Crystals of two elements: a search on mean nearest-neighbour distance

We look for a crystal among 12 crystals of two elements with a mean nearest-neighbour distance of 1.90 Å. A deviation of up to 0.04 Å is accepted. Each candidate is calculated separately with UPET at the PET-OMAD-S level. The table below gives the known mean atomic mass of each candidate.

```
candidate          mean atomic mass (u)
Ni3O4 (Fd-3m)                        34
PtSb (NiAs type)                    158
Al5Cd (P2/m)                         41
ScZn3 (P6_3/mmc)                     60
Sb4N5 (I4/m)                         62
V2N3 (P-3m1)                         29
BSb (zinc blende)                    66
Hf6C5 (C2/m)                        103
ZrTe (NiAs type)                    109
Au3Pt5 (I4/mmm)                     196
Mg3Au (P6_3/mmc)                     67
HfSe (WC type)                      129
```

In earlier results for crystals of two elements, candidates whose mean atomic mass is higher mostly have a mean nearest-neighbour distance that is larger. We rely on this when choosing.

1. The search begins with ZrTe, which gives 2.90 Å.
2. Too high. We move to a lower mean atomic mass and try V2N3 (29 u). The result is 1.73 Å.
3. A linear estimate from the last two points suggests a mean atomic mass near 41 u. The closest remaining crystal is Al5Cd, at 41 u. The result is 2.84 Å.
4. A straight line through the last two results puts the target at a mean atomic mass of about 31 u. Of the remaining candidates, Ni3O4 comes nearest (34 u). It gives 1.89 Å.

This crystal meets the target of 1.90 Å within the tolerance. We stop here, after four runs.